mBJ calculations in VASP, one candidate at a time, are used to find which of 10 crystals that contain nickel reaches a band gap of 1.838 eV within 0.200 eV. The calculations use structures previously relaxed with PBEsol. Already known for all candidates is the mean atomic mass, shown below.

| candidate | mean atomic mass (u) |
|---|---|
| TiNi4SiO8 (F-43m) | 31.3 |
| NiO (R-3m) | 37.3 |
| NiCO3 (R-3c) | 23.7 |
| ZnNi3O4 (R-3m) | 38.2 |
| NiF2 (rutile) | 32.2 |
| LuNiSb (half-Heusler) | 118.5 |
| Ni3P2O8 (P2_1/c) | 28.2 |
| Zr2NiPtSn2 (R3m) | 112.3 |
| Ni3TeO6 (R3) | 40.0 |
| Ti2MnNiO6 (R3) | 30.5 |

Guided by earlier results, in which crystals that contain nickel with a higher mean atomic mass mostly show a smaller band gap, the search proceeds accordingly. For NiCO3, the first candidate, the band gap is 5.226 eV. Since the value lies above the target, we turn to Zr2NiPtSn2, whose mean atomic mass is higher at 112.3 u. It gives 0.746 eV. To raise the result, the next candidate has a lower mean atomic mass: Ni3TeO6 at 40.0 u, yielding 1.895 eV. This crystal fulfils the requirement, and the search is complete after three runs.